## Matching a target density within a set of crystals of space group I-42m that contain selenium

Which of 8 crystals of space group I-42m that contain selenium has a density of 4.22 g/cm³ (tolerance 0.05 g/cm³)? Candidates are evaluated sequentially with PBE in the unnamed code. The following table lists the known mean atomic mass of each candidate.

| candidate | mean atomic mass (u) |
|---|---|
| Li2CdGeSe4 | 64.35 |
| Zr3HfSe8 | 90.33 |
| ZrHf2SnSe8 | 99.89 |
| Cu2HgSnSe4 | 95.28 |
| Cu2ZnSnSe4 | 78.38 |
| CdCu2GeSe4 | 78.50 |
| CdAu2GeSe4 | 111.86 |
| CdAg2GeSe4 | 89.58 |

Among crystals of space group I-42m that contain selenium, previous calculations indicate that those with a higher mean atomic mass mostly have a higher density, which is used to select the next candidate.

The search starts with CdCu2GeSe4: 5.45 g/cm³. This is above the target, so the next candidate has a lower mean atomic mass: Li2CdGeSe4, with a mean atomic mass of 64.35 u. It gives 4.24 g/cm³. As this result lies within tolerance of the target value, this crystal is the one sought.